It was to be determined at which strain along [100] under uniaxial stress the volume per atom of Zr2TaNb2N5 (Imm2) comes to 11.43 Å³ within 0.01 Å³. Calculations were performed with VASP 6.6.1 at the PBE level. Only the settings 0, +1, +2 and +3 % can be used for the runs.

At 0 %, a value of 11.31 Å³ was obtained in the first run. So far the result is too low. It is known that stretching a crystal usually gives it more volume. Accordingly, +1 % is chosen as the next setting, and 11.35 Å³ is obtained.

A straight line through the last two runs reaches the target at about +3.0 %. The nearest available setting, +3 %, was used next and gave 11.43 Å³. The tolerance is met, and the search is concluded with three runs in total.